# The biaxial strain in the (001) plane required for a target density of RuSi (CsCl type)

Calculations with PBEsol in VASP 6.6.1 are used to find the biaxial strain in the (001) plane that brings the density of RuSi (CsCl type) to 8.840 g/cm³, within 0.030 g/cm³. Calculations are available only at the following settings: -2, -1, 0, +1 and +2 %.

Starting at 0 %, the value comes out as 8.698 g/cm³. Because stretching a crystal usually lowers its density and the value so far is too low, -2 % is the setting to try next. It gives 8.946 g/cm³. Drawing a straight line through the last two results puts the target near -1.1 %. At -1 %, the nearest setting, the value is 8.822 g/cm³. The result meets the target of 8.840 g/cm³ within the tolerance, so no further run is needed. The search took three runs.